Suppose we want a crystal with a maximum zone-centre phonon frequency without LO shift of 291.6 cm⁻¹, give or take 4.0 cm⁻¹, among 9 crystals that contain arsenic. We calculate the maximum zone-centre phonon frequency without LO shift of the candidates one by one with PBE+D3, using GPAW. The table below lists the mean nearest-neighbour distance for each candidate, taken from earlier calculations.

\begin{tabular}{lr}
\hline
candidate & mean nearest-neighbour distance (Å) \\
\hline
GaAs (zinc blende) & 2.480 \\
AlAs (wurtzite) & 2.467 \\
In2AsP (P3m1) & 2.586 \\
GaAlAs2 (P3m1) & 2.472 \\
In2AsP (P-4m2) & 2.589 \\
Ga2AsP (P3m1) & 2.414 \\
Na3As (Fm-3m) & 3.049 \\
AlGaSbAs (P3m1) & 2.534 \\
InBSbAs (P3m1) & 2.291 \\
\hline
\end{tabular}

To choose among the candidates, we relied on a trend seen in earlier results for crystals that contain arsenic: a larger mean nearest-neighbour distance mostly goes with a lower maximum zone-centre phonon frequency without LO shift. We start with Na3As. Its maximum zone-centre phonon frequency without LO shift is 181.1 cm⁻¹. That is too low. The next candidate should have a smaller mean nearest-neighbour distance, so we choose In2AsP (P-4m2), with 2.589 Å, and obtain 294.0 cm⁻¹. This crystal is therefore the one we set out to find, with 291.6 cm⁻¹ as the target, and no further candidates needed checking.